This workflow looks for the strain along [001] under uniaxial stress that brings the volume per atom of GaInTeSe (P2/m) to 26.447 Å³, allowing a deviation of 0.020 Å³, and answers the question with PBE calculations in VASP. The available settings are -1.6, -0.8, 0, +0.8 and +1.6 %, and runs at any other setting are not possible.

A first calculation at 0 % yields 26.541 Å³.

It is known that stretching a crystal usually gives it more volume. With the value so far too high, the workflow continues on the side this indicates and calculates -1.6 %, which yields 26.357 Å³.

Following a straight line through the previous two runs, the target should lie near -0.82 %. The nearest setting that can be used is -0.8 %, and it yields 26.455 Å³.

The value is close enough to the target, and the workflow ends the search at this point.